## Selecting from films that contain potassium by ionisation energy

The question is which of 12 films that contain potassium has an ionisation energy of 6.03 eV, within 0.09 eV. The ionisation energy is calculated for one candidate at a time with PBE in the unnamed plane-wave code.

The table below lists the band gap of each candidate, as obtained in earlier calculations.

\begin{tabular}{lrrr}
\hline
candidate & crystal structure & film & band gap (eV) \\
\hline
K3Na2Cl5(110) & – & 11 Å, Na at the surface & 3.90 \\
Rb2K3Cl5(110) & – & 11 Å, Rb at the surface & 4.25 \\
KBiS2(10-10) & R-3m & 4.8 Å & 0.52 \\
KCaCO3F(11-20) & P-6m2 & 5.2 Å & 3.84 \\
K2Au2GeSe4(001) & Fddd & 11.8 Å & 1.50 \\
RbKCl2(110) & P4/mmm & 19.7 Å & 4.77 \\
K6Au6Ge3Te4Se8(010) & – & 10 Å, Te at the surface & 1.31 \\
K2SiPbTe4(010) & C2/m & 4.2 Å & 1.68 \\
K2NaAlAs2(010) & Ibam & 7.6 Å & 0.64 \\
K6Au6Ge3Se8S4(010) & – & 10 Å, S at the surface & 1.53 \\
KYS2(11-20) & R-3m & 6.1 Å & 1.81 \\
CsKY2F8(11-20) & – & 8 Å, Cs at the surface & 6.36 \\
\hline
\end{tabular}

The choice of the next candidate is guided by earlier results for films that contain potassium, in which a larger band gap is mostly accompanied by a higher ionisation energy.

Beginning with KBiS2(10-10), the calculation yields an ionisation energy of 4.08 eV. As the value is too low, a candidate with a larger band gap is selected, namely KCaCO3F(11-20), with 3.84 eV. Its result is 5.57 eV. From the last two results, a straight line gives a band gap of about 4.86 eV as the estimate for the target. The candidate closest to it among those remaining is RbKCl2(110) (4.77 eV), for which the calculation gives 6.06 eV. The crystal thus meets the target of 6.03 eV, and the search concludes.